Here I try to find, out of 14 films with (110) faces that contain copper, one whose work function is 4.94 eV within 0.04 eV. Each candidate is calculated separately with PBEsol in Quantum ESPRESSO. For each candidate, the mean nearest-neighbour distance is available from earlier calculations:

```json
[
  {"candidate": "ZnCu2Hg(110)", "crystal structure": "Pmmm", "film": "8.6 Å", "mean nearest-neighbour distance (Å)": 2.57},
  {"candidate": "Al5Cu7Sn2(110)", "crystal structure": "–", "film": "14 Å, Sn at the surface", "mean nearest-neighbour distance (Å)": 2.55},
  {"candidate": "HfTiCuRu(110)", "crystal structure": "P4mm", "film": "8.8 Å", "mean nearest-neighbour distance (Å)": 2.58},
  {"candidate": "ZnNi2Cu(110)", "crystal structure": "Heusler", "film": "8.0 Å", "mean nearest-neighbour distance (Å)": 2.42},
  {"candidate": "CrFeNiCu(110)", "crystal structure": "P4mm", "film": "3.4 Å", "mean nearest-neighbour distance (Å)": 2.34},
  {"candidate": "NiCuSe2S2(110)", "crystal structure": "P2/m", "film": "8.7 Å", "mean nearest-neighbour distance (Å)": 2.27},
  {"candidate": "AlGaCu(110)", "crystal structure": "–", "film": "8 Å, Al at the surface", "mean nearest-neighbour distance (Å)": 2.49},
  {"candidate": "ScInCu2(110)", "crystal structure": "Heusler", "film": "8.9 Å", "mean nearest-neighbour distance (Å)": 2.70},
  {"candidate": "Al2CoCu(110)", "crystal structure": "P4/mmm", "film": "8.0 Å", "mean nearest-neighbour distance (Å)": 2.43},
  {"candidate": "Ni3Cu2(110)", "crystal structure": "I4/mmm", "film": "5.2 Å", "mean nearest-neighbour distance (Å)": 2.43},
  {"candidate": "Ti2CuAg(110)", "crystal structure": "P4mm", "film": "6.7 Å", "mean nearest-neighbour distance (Å)": 2.61},
  {"candidate": "NiCu5(110)", "crystal structure": "P4/mmm", "film": "3.6 Å", "mean nearest-neighbour distance (Å)": 2.42},
  {"candidate": "Cu2AuSn(110)", "crystal structure": "Cmcm", "film": "10.0 Å", "mean nearest-neighbour distance (Å)": 2.59},
  {"candidate": "Ti2CuAu(110)", "crystal structure": "P4mm", "film": "4.5 Å", "mean nearest-neighbour distance (Å)": 2.54}
]
```

For films with (110) faces that contain copper, a larger mean nearest-neighbour distance has mostly gone with a smaller work function in earlier results, and this guided my choice.

For ZnCu2Hg(110), the first candidate, I get 4.62 eV. To bring the value up, I pick Al2CoCu(110), with a smaller mean nearest-neighbour distance (2.43 Å), and get 4.79 eV. A straight line through the last two results puts the target at a mean nearest-neighbour distance of about 2.31 Å. Of the remaining candidates, CrFeNiCu(110) comes nearest (2.34 Å), and it gives 4.65 eV. The result for CrFeNiCu(110) moved away from the target, against the rule of thumb, so the mean nearest-neighbour distance is not all that counts. I continue the search. To bring the value up, I pick NiCuSe2S2(110), with a smaller mean nearest-neighbour distance (2.27 Å), and get 4.97 eV. So this crystal is the one I was looking for, found after four runs.